Progress on adjusting pressure to bring the mean nearest-neighbour distance of MgNiBi (half-Heusler) to a target value

We want to find the pressure at which the mean nearest-neighbour distance of MgNiBi (half-Heusler) comes to 2.658 Å, to within 0.002 Å, using r2SCAN calculations in VASP. The calculations can be done at 0, 1, 2 and 3 GPa and at no other settings.

At 0 GPa, the starting point, the result is 2.684 Å. Our current value was too high. Physics helps here: pressure usually brings the atoms closer together. That fixes the side of the next setting, 1 GPa, and the run there gave 2.673 Å. A linear estimate from the two most recent runs gives about 2.4 GPa. The nearest available setting is 2 GPa, which yields 2.662 Å. Since the last step did not go far enough, the next setting is 3 GPa, further in the same direction, with a result of 2.652 Å. The search ends without a match. The target, 2.658 Å, falls between the results for the neighbouring settings 2 GPa and 3 GPa, and both lie outside the tolerance. We report 2 GPa, with 2.662 Å, as the closest. A linear interpolation suggests the target would be reached at about 2.4 GPa.